**Finding a crystal with a set band gap among crystals that contain silicon**

Goal: find among 9 crystals that contain silicon a crystal whose band gap is 3.474 eV, within 0.100 eV. Each candidate was calculated separately with HSE06 in VASP 6.6.1. Structure relaxation had been done in advance, with PBEsol.

The mean atomic mass was already known for every candidate and is listed below.

\begin{tabular}{lr}
\hline
candidate & mean atomic mass (u) \\
\hline
HfSiO4 (Cmmm) & 45.1 \\
Si2As2O (Cmc2\_1) & 44.4 \\
Si3Ge (Fmm2) & 39.2 \\
ZrSiC2 (R3m) & 35.8 \\
SiGe2 (I4\_1/amd) & 57.8 \\
SiGeSn2O8 (I-4) & 38.8 \\
SiGe3Sn2N8 (Pm) & 42.5 \\
BaSi2 (CdI2 type) & 64.5 \\
SiGe2SnO8 (Cmmm) & 35.0 \\
\hline
\end{tabular}

For crystals that contain silicon, earlier results indicated that the band gap is mostly smaller where the mean atomic mass is higher. The choice was guided by this. We started with SiGe3Sn2N8, which gave 2.775 eV. This was too low, so a crystal with a lower mean atomic mass came next: SiGeSn2O8, whose mean atomic mass is 38.8 u. It gave 3.411 eV. It was within the tolerance, so this crystal was the one sought and the search stopped.